Locating a crystal with a chosen mean nearest-neighbour distance among crystals of space group Cm

We look for a crystal among 12 crystals of space group Cm whose mean nearest-neighbour distance is 2.01 Å, to within 0.03 Å. Each candidate is calculated separately with PBEsol, using VASP.

We already know the mean atomic mass of all candidates, as listed here.

| candidate | mean atomic mass (u) |
|---|---|
| HfSi2Ge4SnO16 | 37.5 |
| CrCdTe2 | 104.9 |
| ScAl2GaO6 | 26.5 |
| AlGa2In2As5 | 77.1 |
| Si13Ge | 31.3 |
| Ba2FeNiF8 | 45.1 |
| AlGa2As3N6 | 39.6 |
| GeSnBi2Te5 | 138.6 |
| B3AsPN | 25.4 |
| Na4VInO6 | 29.5 |
| NaLi7O4 | 11.3 |
| MgSnO3 | 38.2 |

Earlier results for crystals of space group Cm show that those with a higher mean atomic mass mostly have a larger mean nearest-neighbour distance. This guides the choice of the next candidate.

We begin with ScAl2GaO6. Result: 1.84 Å. That is too low, so a crystal with a higher mean atomic mass is next: Ba2FeNiF8, with a mean atomic mass of 45.1 u. It gives 2.10 Å. From a linear estimate through the two most recent results, the target should lie at a mean atomic mass of about 38.7 u. The next candidate is MgSnO3, with 38.2 u, and it gives 2.02 Å. The search is complete: this is the crystal we were after, found after three runs.